Which of 8 crystals of space group P6_3/mmc has a linear thermal expansion coefficient at 300 K of 7.45 ×10⁻⁶/K, within 0.40 ×10⁻⁶/K? The linear thermal expansion coefficient at 300 K is calculated with PBEsol in VASP 6.6.1, one candidate at a time. We start from earlier calculations of the shear modulus. The table gives it for every candidate.

```
candidate  shear modulus (GPa)
BaLiAs                   29.05
Rh                      153.88
BaMg2                    14.48
BaLiBi                   23.01
SrLiP                    39.27
BaLiSb                   25.07
KZnAs                    24.96
KHgAs                    16.88
```

Among crystals of space group P6_3/mmc, those with a higher shear modulus mostly have a smaller linear thermal expansion coefficient at 300 K. We use this trend to choose the next candidate.

1. BaLiSb is calculated first and gives 13.81 ×10⁻⁶/K.
2. The result is above the target, so we pick a crystal with a higher shear modulus. This is SrLiP, with 39.27 GPa. It yields 13.87 ×10⁻⁶/K.
3. The result for SrLiP moved away from the target, against the rule of thumb. So the shear modulus is not all that counts. The search continues. Since the result is too high, the next choice is Rh, with a higher shear modulus of 153.88 GPa. The calculation gives 7.69 ×10⁻⁶/K.

After three runs, Rh reaches 7.69 ×10⁻⁶/K, which meets the target of 7.45 ×10⁻⁶/K.